This part of the work searches over strain along [010] under uniaxial stress for Hf2W (Cmmm) until its volume per atom matches 19.58 Å³ to within 0.02 Å³, using PET-MAD-S 1.6 calculations in UPET. Runs are only possible at -1.2, 0, +1.2 and +2.4 %.

First up is the run at 0 %, which gives 19.68 Å³. So far the result is too high. Since stretching a crystal usually gives it more volume, we moved to -1.2 % next, and that gave 19.58 Å³. We are now within the tolerance of the target, so no further runs are needed. In total the search took two runs.